TiNbAlC (P-6m2): density against biaxial strain in the (0001) plane

We look for the biaxial strain in the (0001) plane at which TiNbAlC (P-6m2) has a density of 5.309 g/cm³. A deviation of up to 0.007 g/cm³ is accepted. Each run is a PBEsol calculation with VASP 6.6.1. Runs can be done at -1, -0.5, 0, +0.5 and +1 % and nowhere else. Any answer has to come from one of these settings.

Starting point: 0 %. This gives 5.366 g/cm³. The search stands at a value that is too high. It is known that stretching a crystal usually lowers its density. Following that, the next setting is +0.5 %. It gives 5.330 g/cm³. A straight line through the last two points hits the target near +0.79 %. Running at +1 %, the closest setting, gives 5.296 g/cm³. The search ends without a match. The target, 5.309 g/cm³, falls between the results for the neighbouring settings +0.5 % and +1 %. Both miss it by more than the tolerance. +1 % comes closest, at 5.296 g/cm³. Interpolating linearly gives about +0.81 %.